This section finds the biaxial strain in the (0001) plane that gives ZnTe (wurtzite) a mean nearest-neighbour distance of 2.61 Å, within 0.01 Å. All runs used PET-MAD-S 1.6 as implemented in UPET 0.3.1. Only -3.6, -2.4, -1.2 and 0 % are available as settings for the runs.

We started at 0 %. This gives 2.65 Å. The current result is too high. Because stretching a crystal usually moves its atoms apart, the search moved to -1.2 %, which gave 2.63 Å.

A straight line through the last two runs points to about -2.4 %. The run at -2.4 %, the nearest setting, gives 2.61 Å. This is within the tolerance, and the search ends.